**Screening of films with (0001) faces that contain germanium for a wanted ionisation energy**

The search concerns 9 films with (0001) faces that contain germanium, of which one with an ionisation energy of 4.27 eV (within 0.07 eV) is wanted. Each ionisation energy is calculated separately with PBEsol in GPAW. For each candidate, the band gap from earlier calculations is shown in the table.

\begin{tabular}{lrrr}
\hline
candidate & crystal structure & film & band gap (eV) \\
\hline
MgGeO3(0001) & R-3 & 4.6 Å & 3.368 \\
Ge15As2N18(0001) & – & 8 Å, As at the surface & 0.924 \\
Ge3N4(0001) & – & 8 Å, N at the surface & 0.757 \\
Ge4H(0001) & – & 13 Å, H-capped, H at the surface & 0.204 \\
GeO2(0001) & P3\_221 & 15.2 Å & 3.468 \\
Ge15Sb2N18(0001) & – & 8 Å, Sb at the surface & 0.722 \\
Ge15P2N18(0001) & – & 8 Å, P at the surface & 0.996 \\
Ge(0001) & P6\_3/mmc & 13.4 Å, H-capped & 0.206 \\
SiGe(0001) & P6\_3/mmc & 19.3 Å, H-capped & 0.722 \\
\hline
\end{tabular}

For films with (0001) faces that contain germanium, a larger band gap has mostly been found together with a higher ionisation energy. The next candidate is chosen on this basis. The search starts with Ge3N4(0001), giving 6.00 eV. The value lies above the target. The next candidate, Ge(0001), has a smaller band gap (0.206 eV) and yields 4.32 eV. This crystal is therefore the one sought, and the search is ended.